Our goal here is a density of 4.508 g/cm³ for Ga2SeS2 (P-3m1), within 0.020 g/cm³. We vary the pressure and calculate each setting with PBE+D3(BJ) in GPAW 26.7.0. We can only run calculations at 0, 1, 2 and 4 GPa, so those are the settings we have to work with.

At 2 GPa, our first calculation gives 4.339 g/cm³.

Right now we are too low. Here the physics helps: pressure raises the density. That points us to 4 GPa, which gives 4.498 g/cm³.

This one lands close enough to 4.508 g/cm³, inside the tolerance, and the search ends.